Among 13 films that contain iron, one with a maximum atomic spin moment of 2.154 μB, within 0.040 μB, is sought. The maximum atomic spin moment is calculated for one candidate after another with PBE in VASP. The density of states near the Fermi level of each candidate is known from earlier calculations and is listed below.

```
candidate       crystal structure                     film  DOS within 0.2 eV of the Fermi level (states/eV per atom)
Fe2Co5(100)                  C2/m                    3.9 Å                                                       1.50
FeNi3(100)                   Pmmn                    4.1 Å                                                       1.29
FeNiB2(010)                  Amm2                    8.8 Å                                                       0.53
Fe2PdPt(110)               P4/mmm                    3.8 Å                                                       1.05
LiFeAs(100)                     –   8 Å, Li at the surface                                                       0.63
Fe2Ni3(110)                I4/mmm                    7.1 Å                                                       1.10
Fe2CoNiB2(110)               Fmm2                    7.2 Å                                                       0.80
FeW2B2(100)                  Immm                    7.9 Å                                                       0.57
FeCoPd(100)                  I4mm                    4.2 Å                                                       0.95
FePd(10-10)                  R-3m                    3.9 Å                                                       0.89
FeNiPt2(110)               P4/mmm                    3.8 Å                                                       1.31
Fe3Co2(110)                     –  10 Å, Co at the surface                                                       0.92
FeCoNi2(110)                 Pmm2                    6.1 Å                                                       1.10
```

Among films that contain iron, a larger maximum atomic spin moment is mostly seen where the density of states near the Fermi level is higher, according to earlier results. This guides the selection. Fe3Co2(110) is calculated first and yields 2.544 μB. The value lies above the target. The next candidate, LiFeAs(100), has a lower density of states near the Fermi level (0.63 states/eV per atom) and yields 2.127 μB. The target value of 2.154 μB is reached with this crystal, after two runs in total.